### Which of the crystals that contain indium has the wanted formation energy?

Which of 10 crystals that contain indium has a formation energy of −3.04 eV/atom, within 0.10 eV/atom? To answer this, we calculate the formation energy with MACE-MPA-0+D3(BJ) in MACE, one candidate at a time.

The table below gives the known mean atomic mass of each candidate.

| candidate | structure | mean atomic mass (u) |
|---|---|---|
| AlIn7N8 | Cm | 58.9 |
| MgIn2O4 | spinel | 45.4 |
| In6Te2Se3S | Cm | 101.1 |
| Y2Sc2InN5 | I4mm | 45.3 |
| Y5Sc3In4N12 | I-4m2 | 50.3 |
| Y2GaInO6 | P-6m2 | 45.8 |
| GaIn3As4 | P-43m | 89.2 |
| LuAl2InO6 | Cm | 44.0 |
| In4As2PN | I-4 | 81.8 |
| In8As7P | I-42m | 92.1 |

Among crystals that contain indium, earlier results show a general pattern: where the mean atomic mass is higher, the formation energy is mostly higher as well. This helps guide the search.

The search starts with AlIn7N8, which gives −0.22 eV/atom.

Too high. LuAl2InO6, with a lower mean atomic mass of 44.0 u, comes next. It yields −3.01 eV/atom.

This matches the target within the tolerance, so this crystal is the one we were looking for.